The aim of this numerical experiment is to find, among 10 crystals that contain oxygen, one whose density is 6.8 g/cm³ within 0.2 g/cm³. The density is calculated with r2SCAN in VASP, one candidate at a time.

The following table lists the mean atomic mass of each candidate, which is already known.

| candidate | structure | mean atomic mass (u) |
|---|---|---|
| Na3LiO2 | Pn-3m | 18 |
| ReMoO6 | P4/mbm | 47 |
| HfO2 | Pbcn | 70 |
| HfVO4 | P4/mmm | 49 |
| CrHO2 | I4/m | 21 |
| Zn2Ga3InO8 | R-3m | 42 |
| SiSb12O20 | I23 | 55 |
| KSrZrNbO6 | P4_2/mmc | 41 |
| BaNi3O4 | Cmmm | 47 |
| BaSbO3 | R-3 | 61 |

Since earlier results for crystals that contain oxygen show a higher density mostly accompanying a higher mean atomic mass, this relation serves as a guide in the search.

As the first candidate we take SiSb12O20. Its density comes out at 6.2 g/cm³. The result is below the target, so we continue with BaSbO3, a candidate with a higher mean atomic mass (61 u), and obtain 6.7 g/cm³. The crystal therefore matches the target within the tolerance and is the one the search was looking for.